For 12 crystals that contain zinc, the band gap is computed candidate by candidate with PBE in VASP until one reaches 0.77 eV within 0.04 eV. For each candidate, the formation energy is available from earlier calculations and is given in the table below.

```
candidate	structure	formation energy (eV/atom)
Zn3Cd5SeS7	P3m1	-0.65
ZnCuSO	Pmmm	-0.26
Zn2Pb2Te3Se	R3m	-0.36
ZnSnO2	R3m	-1.12
ZnSn3Te4	Pm-3m	-0.22
ZnSeO4	F-43m	-0.05
ZnFeNiSn	P4mm	0.08
Mg2ZnPbTe4	R3m	-0.58
Zn3HgSe4	P3m1	-0.55
MgZn2Cd2Te5	C2/m	-0.32
Zn4Te3Se	P-43m	-0.51
ZnCdSn2PbSe5	Cm	-0.45
```

For crystals that contain zinc, a smaller band gap is mostly found together with a higher formation energy, according to earlier results. Candidates are chosen accordingly. The search starts with ZnSeO4: 0.00 eV. The value falls short of the target. Mg2ZnPbTe4, whose formation energy is lower at -0.58 eV/atom, is calculated next. It gives 1.25 eV. Linear estimate: formation energy of about -0.38 eV/atom. Among the remaining candidates, Zn2Pb2Te3Se (-0.36 eV/atom) is nearest and yields 0.78 eV. As this result lies within tolerance of the target value, this crystal is the one sought.